### Selecting a crystal with a set elastic constant C44 from crystals of space group P3m1

Which of 10 crystals of space group P3m1 has an elastic constant C44 of 73 GPa, within 3 GPa? Candidates are calculated one at a time with MACE-MPA-0 in MACE. The following volumes per atom come from earlier calculations on the candidates.

| candidate | volume per atom (Å³) |
|---|---|
| Zn3HgSe2S2 | 23.63 |
| AlGa4In3Sb8 | 32.07 |
| Hg2SiGeN4 | 13.37 |
| Mo2Si3C5 | 11.42 |
| V3CrMoN5 | 8.92 |
| HfNb2SiC2 | 13.67 |
| CoNiRu | 12.19 |
| In2Cu2Ag2Au3 | 17.53 |
| Mg3Zn3Cd2O8 | 13.36 |
| GeSnPbC | 22.89 |

In earlier results on crystals of space group P3m1, volumes per atom and elastic constants C44 mostly move in opposite directions, a larger volume per atom going with a lower elastic constant C44. The search relies on this. First, Mg3Zn3Cd2O8 is calculated. Its elastic constant C44 is 28 GPa. This is too low, so the next candidate has a smaller volume per atom: V3CrMoN5, with 8.92 Å³. It gives 91 GPa. The linear estimate from the last two results is a volume per atom of about 10.19 Å³. The closest candidate left is Mo2Si3C5, at 11.42 Å³, which gives 71 GPa. The crystal therefore meets the target 73 GPa, which completes the search.